Among 13 crystals of two elements, the aim was to find one whose minimum optical phonon frequency is 460.8 cm⁻¹, give or take 20.0 cm⁻¹. Each candidate was calculated in turn with RPBE, using VASP 6.6.1.

The mean atomic mass of every candidate is already known and is listed below.

| candidate | structure | mean atomic mass (u) |
|---|---|---|
| RuAs2 | Pnnm | 84 |
| PbF2 | fluorite | 82 |
| SiC3 | P-4m2 | 16 |
| LiGa2 | fluorite | 49 |
| GaN | wurtzite | 42 |
| HfSi | Cmmm | 103 |
| Al2Mo | I4/mmm | 50 |
| SnO2 | rutile | 50 |
| RuSn2 | rutile | 113 |
| ReO3 | ReO3 type | 59 |
| PdTe2 | CdI2 type | 121 |
| Ga2Pt | antifluorite | 112 |
| TiH2 | I4/mmm | 17 |

Past results for crystals of two elements show the mean atomic mass and minimum optical phonon frequency moving in opposite directions for the most part, with a higher mean atomic mass generally meaning a lower minimum optical phonon frequency. That shaped the order of the search. For Ga2Pt, the first candidate, the minimum optical phonon frequency came out as 146.1 cm⁻¹. The value falls short, which calls for a lower mean atomic mass. PbF2, with 82 u, gave 77.0 cm⁻¹. With PbF2 the search went backwards, despite the rule of thumb, so the mean atomic mass evidently isn't everything. With the result too low, I turned to GaN, which has a lower mean atomic mass (42 u), and obtained 136.3 cm⁻¹. Since the result is below the target, I picked SiC3, whose mean atomic mass is lower, at 16 u. It came out at 473.2 cm⁻¹. So this is the crystal in question, and the search ended after four runs.